The task is to find the strain along [100] under uniaxial stress that brings the mean nearest-neighbour distance of Zn4TeSe2S (Pmm2) to 2.437 Å. A deviation of up to 0.001 Å is accepted. We use PBEsol in VASP. Only the settings -2, -1, 0, +1 and +2 % are available for runs.

A first run at -2 % gives 2.423 Å. A value that is too low calls for a change of setting. Since stretching a crystal usually moves its atoms apart, the change went toward 0 %. This gave 2.434 Å. A linear estimate from the last two runs points to about +0.5 %. We run the closest setting, +1 %, and get 2.437 Å. This matches the target within the tolerance, so the search ends after three runs.